Selection of crystals that contain oxygen by minimum direct gap

The question considered here is which of 13 crystals that contain oxygen has a minimum direct gap of 7.49 eV, within 0.10 eV. The minimum direct gap is calculated for one candidate at a time with PBE+U in GPAW. All structures used here were first relaxed with PBE.

As a guide, the table below gives the mean atomic mass, which is known for every candidate:

| candidate | structure | mean atomic mass (u) |
|---|---|---|
| Li2Pt4BiAsO8 | P4mm | 75.4 |
| K2TaNbO6 | R3m | 44.8 |
| Cs2BiAsO4 | C2 | 76.7 |
| MgGeO2 | P3m1 | 32.2 |
| Cs2BiPO4 | C2 | 71.2 |
| InCuO2 | P6_3/mmc | 52.6 |
| BiVO4 | Cmmm | 54.0 |
| Be3CdO4 | Amm2 | 25.4 |
| Rb3K3Au2O2 | P-4m2 | 80.0 |
| ZnBe3O4 | Amm2 | 19.6 |
| NbAlSn2O6 | P4/mmm | 45.3 |
| BeO | wurtzite | 12.5 |
| KTaO3 | Cmcm | 53.6 |

The choice follows a trend seen in earlier results for crystals that contain oxygen, in which a higher mean atomic mass mostly goes with a smaller minimum direct gap.

The first calculation concerns K2TaNbO6, and the result is 2.28 eV. The value lies below the target. The search therefore turns to BeO, whose mean atomic mass of 12.5 u is lower, and obtains 7.43 eV. The search thus ends with this crystal, whose value matches the target of 7.49 eV within the tolerance.